### Selecting among crystals of space group C2/m by density

Which of 13 crystals of space group C2/m reaches a density of 6.02 g/cm³, within 0.30 g/cm³? Candidates are calculated one after another with PET-OMat-S in UPET 0.3.1.

Each candidate's mean atomic mass is known in advance:

| candidate | mean atomic mass (u) |
|---|---|
| Sc2AlIn2N5 | 41.7 |
| Ba3Cu2As4 | 93.2 |
| YSc4N5 | 33.9 |
| ScTaPb2O6 | 73.6 |
| Ca5SeS4 | 40.8 |
| LuYSi2O7 | 39.3 |
| In2NiPd | 98.7 |
| Cd4Te2SeS | 102.0 |
| Al3Cu3Ru4 | 67.6 |
| Fe7Ni | 56.2 |
| Au4Mo | 176.8 |
| HfW2Si6 | 79.4 |
| Ta2MoC3 | 82.3 |

Earlier results for crystals of space group C2/m mostly pair a higher mean atomic mass with a higher density. The next candidate is chosen on that basis.

Ca5SeS4 is calculated first and gives 2.82 g/cm³. ScTaPb2O6 follows, chosen for its higher mean atomic mass of 73.6 u. Result: 8.92 g/cm³. Linear estimate: mean atomic mass near 58.0 u. The nearest remaining candidate, Fe7Ni at 56.2 u, gives 8.13 g/cm³. To bring the value down, Sc2AlIn2N5 (mean atomic mass 41.7 u, so lower) is tried: 5.98 g/cm³. With this result inside the tolerance, this crystal is the answer. The search ends.